The pressure is sought at which the lattice parameter a of Y2Sc2AlN5 (R3m) comes to 3.2051 Å, to within 0.0050 Å. Runs use PET-OMat-S+D3(BJ) with UPET. Calculations are available only at 0, 5, 10, 15 and 20 GPa.

The search begins at 0 GPa with a result of 3.2326 Å. The value so far is too high. Since pressure usually shortens the lattice parameters, the next run uses 10 GPa, which gives 3.1805 Å.

By linear estimate from the last two runs, the target lies near 5.3 GPa. The run at 5 GPa, the closest setting available, gives 3.2051 Å. The result meets the target of 3.2051 Å within the tolerance. The search is complete.

The table below gives every run in the order it was made.

```
pressure (GPa)	a (Å)
0	3.2326
10	3.1805
5	3.2051
```